# Target effective hole mass among crystals that contain gallium

Among 12 crystals that contain gallium, the workflow seeks one with an effective hole mass within 0.020 mₑ of 0.289 mₑ, calculating the effective hole mass with r2SCAN+D4 in VASP 6.6.1 for one candidate at a time.

Each candidate's band gap, as obtained in earlier calculations, is given here.

| candidate | band gap (eV) |
|---|---|
| GaBN2 (P-4m2) | 3.605 |
| Al5GaAs5P (Cm) | 1.719 |
| AlGa3As3P (Amm2) | 1.453 |
| Al2Ga3As5 (R3m) | 1.401 |
| Al2GaInSb4 (P-4m2) | 0.807 |
| GaInS2 (P6_3mc) | 1.489 |
| Al2Ga3P5 (R3m) | 1.780 |
| GaSb (wurtzite) | 0.432 |
| Al2GaAs2P (Imm2) | 1.774 |
| GaAs (wurtzite) | 1.034 |
| AlGa3SbAs3 (Amm2) | 0.699 |
| GaAlN2 (P3m1) | 3.446 |

In earlier results on crystals that contain gallium, band gaps and effective hole masses mostly rise together, a larger band gap going with a larger effective hole mass. The search relies on this.

1. The first candidate is Al5GaAs5P, with an effective hole mass of 0.259 mₑ.
2. Too low. A candidate with a larger band gap is next, Al2Ga3P5 (1.780 eV), which gives 0.286 mₑ.

The target is met by Al2Ga3P5 with 0.286 mₑ, after two runs.